Using PET-OMat-S in UPET 0.3.1, the biaxial strain in the (001) plane is varied until the volume per atom of NiAuSn8 (C222) lies within 0.04 Å³ of 24.68 Å³. Only the settings -3, -2, -1 and 0 % were available for the runs.

The search begins at -3 %, with a result of 24.11 Å³.

With the value too low, the choice of the next setting follows from the fact that stretching a crystal usually gives it more volume. It is -1 %, with a result of 24.68 Å³. With this value inside the tolerance, the search stops after two runs.